Screening of crystals of space group P-4m2 for band gap

Calculations with PW91 in FLEUR, made for one candidate at a time, are used to identify which of 10 crystals of space group P-4m2 has a band gap of 1.4 eV, within 0.1 eV. The crystal structures were relaxed beforehand with PBE.

The mean atomic mass is already known for every candidate and is listed below.

\begin{tabular}{lr}
\hline
candidate & mean atomic mass (u) \\
\hline
Ga2SbAs & 84 \\
LiMg2In2Ni3 & 58 \\
LuTaO4 & 70 \\
Al2AsP & 40 \\
GaAlN2 & 31 \\
LuNbO4 & 55 \\
Al2GaInP4 & 45 \\
In2SbAs & 107 \\
GaInP2 & 62 \\
Al2SbAs & 63 \\
\hline
\end{tabular}

Previous results show a trend within crystals of space group P-4m2: a higher mean atomic mass mostly goes with a smaller band gap. The search uses this to choose.

The search starts with LiMg2In2Ni3, whose band gap is found to be 0.0 eV. The value is below the target. Moving to a lower mean atomic mass, the search turns to GaAlN2 (31 u), which gives 2.7 eV. The last two results, on a straight line, point to a mean atomic mass near 44 u. Among the candidates not yet calculated, Al2GaInP4 (45 u) lies nearest and gives 1.6 eV. A linear estimate puts the target at a mean atomic mass of about 48 u. Of the remaining crystals, LuNbO4 is nearest, at 55 u, and it yields 1.4 eV. With this value inside the tolerance, the search is complete after four runs.